**Target band gap for RbGeCl3 (P2_1/m): search over the thickness of a film with (100) faces**

It is to be determined at which thickness of a film with (100) faces a band gap of 3.768 eV ± 0.010 eV is obtained for RbGeCl3 (P2_1/m). PBE+D3(BJ) calculations are run in SIESTA for this. The calculations were done on structures that had previously been relaxed with PBEsol. Runs can be performed at the following settings only: 5.5, 10.9, 16.4 and 21.9 Å.

A first run at 5.5 Å gives 3.977 eV. Too high a value was returned by the first run, made at an extreme setting. This left settings on a single side, of which 10.9 Å was taken next. It gave 3.809 eV. The direction was right, but the step was too short. A run further on, at 16.4 Å, gives 3.767 eV. With this, the target of 3.768 eV is met within the tolerance, and the search is ended.